The question was which thickness of a film with (001) faces gave RuS2 (Pnnm) a mean nearest-neighbour distance of 2.248 Å, within 0.002 Å. It was answered with calculations using r2SCAN in the unnamed code. The workflow allowed runs at 3.6, 9, 14.4 and 19.8 Å and at no other settings.

A first calculation was made at 3.6 Å. The result was 2.200 Å. The first run sat at one end of the range of settings and fell short of the target. With settings left on one side only, 14.4 Å was chosen next. It gave 2.239 Å. The direction was right but the distance too short, so 19.8 Å was tried next and gave 2.247 Å. This was within the tolerance of the target, and the search ended after three runs.